For 9 crystals that contain phosphorus, a volume per atom of 15.6 Å³ is sought, within 0.4 Å³. One candidate at a time is calculated, using r2SCAN in the unnamed plane-wave code. For each candidate, the mean atomic mass is known in advance. The values are as follows.

| candidate | mean atomic mass (u) |
|---|---|
| AlGa3P4 (Amm2) | 45.01 |
| CoNiAsP (P3m1) | 55.88 |
| SnPN3 (Amm2) | 38.34 |
| GaInAsP (I2_12_12_1) | 72.61 |
| Cs2AuPCl6 (P4/mmm) | 70.65 |
| Ga3BP3N (Cm) | 40.86 |
| SiPN3 (Amm2) | 20.22 |
| CoNiAsP (P-3m1) | 55.88 |
| Mg2Ge2As3P (C2) | 56.20 |

Earlier results for crystals that contain phosphorus show that those with a higher mean atomic mass mostly have a larger volume per atom. This is used to guide the choice.

The search begins with SiPN3. It gives 10.8 Å³.

The result is too low. A higher mean atomic mass is therefore sought. SnPN3 is chosen (38.34 u), and it gives 13.7 Å³.

The target is placed at a mean atomic mass of about 50.21 u by a straight line. The nearest candidate left is AlGa3P4, with 45.01 u. It gives 20.3 Å³.

A straight line through the last two results puts the target at a mean atomic mass of about 40.26 u. Of the crystals left, Ga3BP3N comes nearest, with 40.86 u. It gives 15.8 Å³.

This crystal is accordingly the one looked for, and no further crystals are examined.